**Search over share of O replaced by S for a prescribed density of WMoO4 (Cmmm)**

The question is at which share of O replaced by S the density of WMoO4 (Cmmm) equals 6.213 g/cm³, to within 0.100 g/cm³. It is answered by PET-MAD-S 1.6 calculations carried out in UPET 0.3.1. Runs are available only at the following settings: 0, 25, 50, 75 and 100 %.

First run: setting 50 %, result 7.216 g/cm³. The value is too high, and the direction of change is not yet known. A second run at 0 % gives 8.655 g/cm³. A straight line through the two most recent results crosses the target at approximately 85 %. Calculated at 75 %: 6.692 g/cm³. The last two results, joined by a straight line, put the target near 93 %. The run is made at 100 %, the closest available setting, and gives 6.243 g/cm³. This is within the tolerance, and the search ends.

Each run described above appears below, ordered by time of execution.

| share replaced (%) | density (g/cm³) |
|---|---|
| 50 | 7.216 |
| 0 | 8.655 |
| 75 | 6.692 |
| 100 | 6.243 |